Tuning the Fermi velocity of AgO (P4_2/mmc) by biaxial strain in the (001) plane

This section finds the biaxial strain in the (001) plane at which the Fermi velocity of AgO (P4_2/mmc) comes to 3.645 ×10⁵ m/s, within 0.010 ×10⁵ m/s, using calculations with LDA in GPAW 26.7.0. Structural relaxation was done beforehand with PBEsol, a different method from that of the calculations themselves. Calculations are available only at -1.6, -0.8, 0, +0.8 and +1.6 %.

At +1.6 %, the first calculation gives 3.709 ×10⁵ m/s. The search began at the end of the range of settings, where the result came out too high. This leaves settings on one side only. With 0 % the calculation gives 3.582 ×10⁵ m/s. Drawing a straight line through the last two results puts the target near +0.79 %. The run is made at +0.8 %, the nearest available setting, and gives 3.648 ×10⁵ m/s. This meets the target of 3.645 ×10⁵ m/s within the tolerance, which ends the search.

The table below lists all of these runs in the order in which they were made.

```
strain (%)  mean Fermi velocity (×10⁵ m/s)
1.6                                  3.709
0                                    3.582
0.8                                  3.648
```